Among 15 crystals that contain sulfur, we searched for one with a density of 2.24 g/cm³ to within 0.10 g/cm³. Each candidate was calculated in turn with r2SCAN as implemented in VASP.

The mean atomic mass of each candidate is already known and is listed below.

```
candidate,mean atomic mass (u)
HfS (WC type),105
CsPt2S3 (R-3m),103
GeSnSeS3 (Ima2),61
Ge4TeSeS2 (C2/m),70
Zn2NiCuS8 (P-1),42
CuAgSb2S4 (Pmn2_1),68
KCu4S3 (P4/mmm),49
BeAg2GeS4 (I-42m),53
ZnHg2S3 (I-4m2),94
SrBiAsS6 (P312),63
Zr3HfSe4S4 (C2),75
Be4CdSe3S2 (I-4m2),45
Na2AlBS4 (I-4),27
Zn2Cd4Se3S3 (P3m1),76
KAgGeS3 (P2_1),53
```

Among crystals that contain sulfur, a higher mean atomic mass mostly goes with a higher density, according to earlier results. We use this to guide the search.

1. For the first candidate, ZnHg2S3, the density came out as 6.56 g/cm³.
2. The last result exceeded the target. We therefore moved to a lower mean atomic mass and calculated Zn2NiCuS8 (42 u), obtaining 4.29 g/cm³.
3. The value was too high. The next candidate, Na2AlBS4, has a lower mean atomic mass of 27 u, and it gave 2.26 g/cm³.

It is therefore the crystal that was looked for. The search required three runs.